Calculations with PET-OMAD-S in UPET are used to find the biaxial strain in the (11-20) plane at which the volume per atom of LiHF2 (R-3m) equals 8.65 Å³ within 0.03 Å³. The available settings are 0, +1.5, +3 and +4.5 %. No other setting can be run.

The first run, at 0 %, gives 8.47 Å³. It is known that stretching a crystal usually gives it more volume. Because the current value is too low, the next run used +3 % and obtained 8.83 Å³. A linear estimate puts the target at roughly +1.5 %, so the next run is at +1.5 %, the closest setting. It gives 8.64 Å³. This is within the tolerance. The search is complete after three runs.